This search looks for the strain along [010] under uniaxial stress at which the density of TaWMo2As6 (Cm) equals 9.68 g/cm³, with a tolerance of 0.01 g/cm³. The calculations are done with PBEsol in GPAW 26.7.0. Results can be obtained at -1.5, 0, +1.5 and +3 %, but not at intermediate settings.

Starting at +3 %, the calculation returns 9.56 g/cm³.

So far the result is too low. It is known that stretching a crystal usually lowers its density. The search therefore moves to 0 %, which gives 9.68 g/cm³.

The target was 9.68 g/cm³. This result is within the tolerance, so no further run is needed.